**Finding the biaxial strain in the (0001) plane that gives Mg4Te3Se (P3m1) a chosen density**

Calculations with PBE in VASP 6.6.1 locate the biaxial strain in the (0001) plane at which the density of Mg4Te3Se (P3m1) comes to 3.555 g/cm³, accepting a deviation of 0.004 g/cm³. We compute this quantity only at -1, -0.5, 0, +0.5 and +1 %.

At 0 %, the calculation yields 3.575 g/cm³. With the current value too high, we turn to +0.5 %, because stretching a crystal usually lowers its density. This run yields 3.555 g/cm³. With this value inside the tolerance around the target of 3.555 g/cm³, the search concludes.